Calculations with G0W0@PBE in VASP, made for one candidate at a time, are used to identify which of 9 crystals of space group C2/m has a band gap of 1.42 eV, within 0.05 eV. The calculations start from structures previously relaxed with r2SCAN+D3(BJ).

Listed below is the mean atomic mass of each candidate, known before the search.

| candidate | mean atomic mass (u) |
|---|---|
| GaSe | 74.35 |
| InSe | 96.90 |
| AlSe | 52.98 |
| NbS2Cl2 | 45.59 |
| SnH4N2F2 | 20.97 |
| Sb2S3 | 67.94 |
| ZrSeS | 67.42 |
| ZrSn2S6 | 57.89 |
| TeI | 127.25 |

For crystals of space group C2/m, earlier results indicate that the band gap is mostly smaller where the mean atomic mass is higher. This trend guides the choice.

First in line is SnH4N2F2. Its calculated band gap is 5.54 eV. Because the last result is too high, TeI is chosen next for its higher mean atomic mass, 127.25 u. It yields 1.39 eV. That crystal meets the target of 1.42 eV, and the search stops here.